**Searching crystals that contain aluminium for a target lattice thermal conductivity at 300 K**

We calculate the lattice thermal conductivity at 300 K of 9 crystals that contain aluminium with PBEsol in VASP, one candidate at a time, until one comes within 1.0 W/(m K) of 20.3 W/(m K).

For reference, the candidates and their transverse speeds of sound from earlier calculations are:

| candidate | structure | transverse speed of sound (km/s) |
|---|---|---|
| AlBO3 | R-3c | 6.319 |
| Al3AsP2 | I-4m2 | 3.920 |
| Al3InP4 | I-42m | 3.692 |
| AlGaInP3 | Imm2 | 3.308 |
| Al2InSbAs2 | I-4m2 | 2.609 |
| AlGa2As2P | P3m1 | 3.184 |
| AlInAs2 | R3m | 2.595 |
| AlGaIn2Sb4 | R3m | 2.111 |
| ZnAl2Se4 | I-4 | 2.421 |

In earlier results for crystals that contain aluminium, the lattice thermal conductivity at 300 K was mostly higher where the transverse speed of sound was higher. We use that to pick the next candidate.

For Al3InP4, the first candidate, we get 24.9 W/(m K). The result is above the target. Next is AlGaInP3, whose transverse speed of sound is lower at 3.308 km/s, and it comes out at 31.9 W/(m K). With AlGaInP3, the result moved away from the target. The transverse speed of sound is a useful guide here, but not a complete one. We need to come down, so we try AlGaIn2Sb4, whose transverse speed of sound of 2.111 km/s is lower. The calculation gives 10.8 W/(m K). From the last two results, a linear estimate gives a transverse speed of sound of about 2.650 km/s. Al2InSbAs2, at 2.609 km/s, is the closest remaining candidate, and the calculation gives 19.8 W/(m K). This crystal meets the target within the tolerance. The search took four runs in total.